**Crystals that contain zirconium with a target volume per atom: a computational search**

The aim is to find, among 13 crystals that contain zirconium, a crystal whose volume per atom equals 16.3 Å³ to within 0.3 Å³. Candidates are evaluated successively by CHGNet 0.3.0 calculations with the chgnet package.

Known values of mean atomic mass for the candidates are given below.

```
candidate,mean atomic mass (u)
ZrHfTi2O8 (C2/m),41.1
Zr2Ti2CN3 (R3m),41.5
ZrSnPb2O6 (P4/mmm),72.0
ZrHfPb2O6 (Pmm2),78.0
ZrTi2PbO6 (R32),49.0
ZrCr3N4 (Cmmm),37.9
Sr3ZrHfO7 (I4mm),53.7
ZrO2 (Pbcn),41.1
ZrCo2 (cubic Laves),69.7
Zr3HfO8 (R-3m),48.3
ZrHfSe4 (P4/mmm),97.6
Zr2V3N5 (R-3m),40.5
ZrNbPb2O6 (P4/mmm),69.5
```

Earlier results for crystals that contain zirconium show that those with a higher mean atomic mass mostly also have a larger volume per atom. This tendency guides the choice of candidates.

1. We begin with ZrTi2PbO6, for which the volume per atom comes out as 12.2 Å³.
2. The value lies below the target. The next candidate, ZrNbPb2O6, has a higher mean atomic mass of 69.5 u and gives 14.4 Å³.
3. This result is too low, so a crystal with a higher mean atomic mass is chosen next: ZrHfPb2O6, with a mean atomic mass of 78.0 u. It gives 14.9 Å³.
4. The result being too low, the search proceeds to ZrHfSe4, whose mean atomic mass of 97.6 u is higher. It returns 23.6 Å³.

After four runs, no crystal satisfying the criterion was identified. The closest result is 14.9 Å³ for ZrHfPb2O6. According to the guiding rule and the data collected, the sought crystal should exhibit a mean atomic mass between 78.0 u and 97.6 u, and none of the candidates not yet examined lies there.